# Crystals that contain antimony: selection by effective electron mass

Among 13 crystals that contain antimony, a crystal with an effective electron mass of 0.49 mₑ, to within 0.01 mₑ, was sought. Candidates were calculated one after another with rSCAN, using VASP 6.6.1.

Values of the band gap for each candidate were available from earlier calculations and are listed in the following table.

```
candidate,structure,band gap (eV)
AlSbO4,P3_221,3.42
Al4Sb3As,P-43m,1.09
Al2SbAs,P-4m2,1.03
K3Sb,P6_3/mmc,0.70
Ba2SbCl,R-3m,1.11
Li2BiSbO6,R3,2.17
B6Sb3AsP2,P31m,0.43
Al2GaIn2Sb5,Cm,0.71
Ag6SbPS6,R3,1.26
Rb2NbSbO6,Fm-3m,2.47
Ca2Pb2BiSbS,I4mm,0.86
BSbO4,I-4,3.38
Al4SbAs3,P-43m,1.06
```

Earlier results for crystals that contain antimony showed that those with a larger band gap mostly had a larger effective electron mass, and this guided the choice of candidates.

The first calculation, for Al2GaIn2Sb5, yielded 0.05 mₑ.

To raise the result, a candidate with a larger band gap was selected, namely AlSbO4 (3.42 eV). It gave 0.49 mₑ.

With this result the search was complete, as the crystal met the target.